Searching crystals of three elements for a wanted minimum direct gap

The question is which of 14 crystals of three elements has a minimum direct gap of 4.165 eV, within 0.200 eV. The minimum direct gap is calculated for one candidate at a time with PBE in VASP 6.6.1. The following table shows the mean nearest-neighbour distance of the candidates, as obtained in earlier calculations.

| candidate | mean nearest-neighbour distance (Å) |
|---|---|
| CsClO3 (Pmn2_1) | 1.869 |
| Mg4CdO5 (Immm) | 2.120 |
| CaMnO3 (I4/mcm) | 2.002 |
| TiPtGe (half-Heusler) | 2.593 |
| Zn2BeO3 (Imm2) | 1.778 |
| Ge2SnSe3 (Cm) | 2.694 |
| Zr2SeO3 (Pmm2) | 2.127 |
| Zr3HfO8 (Cmmm) | 2.105 |
| MgAl2O4 (Pnma) | 1.871 |
| TiSiO4 (F-43m) | 1.662 |
| NbAlO4 (Imm2) | 1.836 |
| Sr2Hf7O16 (R-3) | 2.118 |
| GaInTe3 (Cc) | 2.692 |
| MgZn4S5 (I-4m2) | 2.372 |

For crystals of three elements, those whose mean nearest-neighbour distance is larger have mostly had a minimum direct gap that is smaller, according to earlier results. That guides which candidate comes next. The first candidate is GaInTe3, and its minimum direct gap comes out as 0.879 eV. Below target. The next choice is CaMnO3, with a smaller mean nearest-neighbour distance of 2.002 Å, giving 0.576 eV. Against the tendency, CaMnO3 moved the value away from the target. Mean nearest-neighbour distance is clearly not all that counts. I continue. Since the value is too low, a smaller mean nearest-neighbour distance is needed. Zn2BeO3 has 1.778 Å and gives 1.696 eV. Since the value is too low, a smaller mean nearest-neighbour distance is needed. TiSiO4 has 1.662 Å and gives 4.213 eV. The search is complete after four runs, since this crystal is the one that was looked for.